Using HSE03 in VASP 6.6.1, we go through 10 films with (110) faces one at a time, looking for an ionisation energy of 4.195 eV within 0.100 eV. The crystal structures had been relaxed beforehand, using PBE. From earlier calculations we already know the band gap of each candidate:

| candidate | crystal structure | film | band gap (eV) |
|---|---|---|---|
| Ga2SbP(110) | Pmn2_1 | 10.7 Å | 1.347 |
| Mg4SnPb(110) | – | 10 Å, Sn at the surface | 0.251 |
| BN(110) | zinc blende | 9.0 Å | 3.447 |
| GePbSe2(110) | P4/mmm | 14.9 Å | 0.766 |
| ScInN2(110) | P4/mmm | 9.2 Å | 0.615 |
| Sb4Te3Se3(110) | C2/m | 14.0 Å | 0.868 |
| AlN(110) | zinc blende | 4.7 Å | 2.506 |
| InSb(110) | zinc blende | 14.1 Å | 0.811 |
| Rb2KScH6(110) | Fm-3m | 13.0 Å | 3.721 |
| Mg2As2O7(110) | C2/m | 15.5 Å | 4.816 |

Among films with (110) faces, a larger band gap mostly goes with a higher ionisation energy, according to earlier results. That helps us pick the next candidate.

We begin with AlN(110), which gives 5.838 eV.

Above the target, so we choose InSb(110), whose band gap of 0.811 eV is smaller, and obtain 4.795 eV.

Since the result is above the target, we pick Mg4SnPb(110), with a smaller band gap of 0.251 eV. Result: 3.701 eV.

A linear estimate from the last two results points to a band gap of roughly 0.504 eV. The closest remaining candidate is ScInN2(110), at 0.615 eV, which gives 4.193 eV.

That matches 4.195 eV within the tolerance, so this crystal is our answer.